The band gap of Sr2HfSnO6 (C2/m) depends on the pressure. Using PBE in CP2K, we search for the setting that brings it to 4.03 eV, within 0.04 eV. Runs are available at 0, 4, 8 and 12 GPa and at no other settings.

At 0 GPa, the calculation yields 3.77 eV. An extreme setting was tried first. Its result falls short of the target, which leaves settings on one side only. Next: 4 GPa, with 4.05 eV. This result lies within the tolerance of the target, and the search ends here. By interpolation, the setting giving exactly 4.03 eV is about 3.71 GPa.